Out of 10 crystals that contain sulfur we seek one whose effective electron mass is 0.516 mₑ to within 0.020 mₑ, computing the effective electron mass for one candidate at a time with PW91 in FLEUR. The structures used here had been relaxed beforehand with a different method, PBE.

For each candidate, the table lists the minimum direct gap obtained in earlier calculations.

| candidate | structure | minimum direct gap (eV) |
|---|---|---|
| CaPbS2 | P4/mmm | 0.77 |
| CaCdSeS | Pmm2 | 1.75 |
| KSbS2 | R-3m | 1.40 |
| Pb2SeS | Pmm2 | 0.46 |
| Cd2TeS | P-4m2 | 0.42 |
| CdPbSeS | P3m1 | 1.44 |
| ScBiSO2 | I4mm | 2.22 |
| Zn3HgS4 | P3m1 | 0.77 |
| SrLi4S2Br2 | P4/mmm | 2.67 |
| BeCd2SeS2 | P3m1 | 1.46 |

A guide for the search comes from earlier results for crystals that contain sulfur. Within this group, a larger minimum direct gap mostly goes with a larger effective electron mass.

Candidate 1 is CaPbS2, giving 0.160 mₑ. The value is too low, so the search turns to a larger minimum direct gap: ScBiSO2, at 2.22 eV, gives 0.502 mₑ. That is within the tolerance, so this is the crystal the search was meant to find.